The question here is which of 10 crystals of four elements has a maximum zone-centre phonon frequency without LO shift of 270 cm⁻¹, within 30 cm⁻¹. The maximum zone-centre phonon frequency without LO shift is calculated for one candidate at a time with SevenNet-l3i5+D3(BJ) in SevenNet 0.13.0.

From earlier calculations, the bulk modulus is available for every candidate. These values appear in the table that follows.

```
candidate     structure  bulk modulus (GPa)
TiSnSe3S           P3m1               36.69
Na2La2Si3O10     I4/mmm               90.09
Hf2PS2Cl             Pm               37.27
Sr2ScNbO6        P4/mmm              151.64
Hf2GeSnO8          Immm              206.26
MgTi2NiO6            R3              172.32
In4TeSeS2            Cm               27.26
PtSnSe2S2            Pm               44.35
Si4GeSnN8            Pm              168.31
Al2In3As3P2         R3m               63.32
```

Earlier results for crystals of four elements show that those with a higher bulk modulus mostly have a higher maximum zone-centre phonon frequency without LO shift. This guides the choice among the candidates.

1. With Na2La2Si3O10 as the first candidate, the result is 1069 cm⁻¹.
2. With the value too high, In4TeSeS2 follows, having a lower bulk modulus of 27.26 GPa. It gives 268 cm⁻¹.

Here the tolerance is met, and this crystal is the one that was looked for.